Biaxial strain in the (0001) plane as a means of setting the minimum direct gap of YSc2In2N5 (R3m)

The aim here is to find the biaxial strain in the (0001) plane for which YSc2In2N5 (R3m) has a minimum direct gap of 1.56 eV, within 0.02 eV, using PBEsol calculations in VASP 6.6.1. Runs are limited to -1, 0, +1 and +2 %, and no intermediate settings are available.

Starting at +2 %, we obtain 1.85 eV. At the extreme setting used first, the value was too high. Settings on one side are therefore the only ones left, and +1 % was tried next. It gave 1.76 eV.

The last two results define a straight line that meets the target at about -1.2 %. At -1 %, the nearest setting available, the value is 1.55 eV. This agrees with the target of 1.56 eV within the tolerance, and the search ends after three runs.